This search finds the strain along [001] under uniaxial stress that brings the volume per atom of Al5AsP4 (I-4) to 21.165 Å³, with a tolerance of 0.020 Å³. All runs were done with PET-MAD-S 1.6 in UPET. For this question, the choice is limited to -2.4, -1.2, 0, +1.2 and +2.4 %, since those are the only settings at which runs are possible.

Run 1 is at 0 % and yields 20.974 Å³.

The current value is too low, and stretching a crystal usually gives it more volume. This points to +1.2 % as the next setting. The run gives 21.068 Å³.

Fitting a straight line to the last two runs gives about +2.4 %. The nearest available setting, +2.4 %, yields 21.163 Å³.

This is acceptably close to the target of 21.165 Å³, so the search is complete.